## GaSb (zinc blende): setting the volume per atom by biaxial strain in the (110) plane

We look for the biaxial strain in the (110) plane that brings the volume per atom of GaSb (zinc blende) to 27.77 Å³ (tolerance 0.05 Å³), calculating with LDA in VASP 6.6.1. Runs are restricted to 0, +0.8, +1.6 and +2.4 %, and no other settings can be requested.

The search begins at +1.6 %, with a result of 28.42 Å³.

The value so far is too high. Since stretching a crystal usually gives it more volume, the next setting is 0 %, which gives 27.77 Å³. This meets the target of 27.77 Å³ within tolerance, and the search ends after two runs in total.